Target density of TiO2 (I4_1/amd) and the pressure that yields it

Calculations with PBEsol in Quantum ESPRESSO determine at which pressure the density of TiO2 (I4_1/amd) comes to 4.03 g/cm³ within 0.01 g/cm³. The available settings are limited to 0, 2, 4 and 6 GPa.

A first run at 4 GPa gives a value of 3.99 g/cm³.

We know that pressure raises the density. As the present value is too low, the search continues with 6 GPa and obtains 4.03 g/cm³. The result meets the target of 4.03 g/cm³ within the tolerance, so the search stops after two runs.